Among 11 crystals that contain platinum, one was sought with a maximum atomic spin moment of 6.4 μB, within 0.1 μB. The PBEsol calculations, run in VASP, took one candidate at a time. The mean nearest-neighbour distance of the candidates had been calculated before, and the values appear in the table below.

| candidate | mean nearest-neighbour distance (Å) |
|---|---|
| NiPt2 (fluorite) | 2.458 |
| FePt3 (P4/mmm) | 2.719 |
| MnPtSb (half-Heusler) | 2.659 |
| NiCuPt (half-Heusler) | 2.402 |
| MnCo2Ni4Pt (I4/mmm) | 2.504 |
| Fe3NiPt2 (P4/mmm) | 2.490 |
| KEuPt2As2 (P-3m1) | 2.726 |
| FeCoNiPt (P4mm) | 2.416 |
| Ni2PdPt (Pmmm) | 2.593 |
| Fe3Pt (R-3m) | 2.501 |
| Ni5Pd2Pt (P4/mmm) | 2.542 |

Earlier results for crystals that contain platinum showed that those with a larger mean nearest-neighbour distance mostly had a larger maximum atomic spin moment, and this guided the choice.

1. The search began with Fe3Pt, which gave 2.7 μB.
2. Too low, and the search moved to a larger mean nearest-neighbour distance, choosing KEuPt2As2 (2.726 Å), which gave 6.4 μB.

The match was close enough to 6.4 μB, and the search among the crystals ended with this one.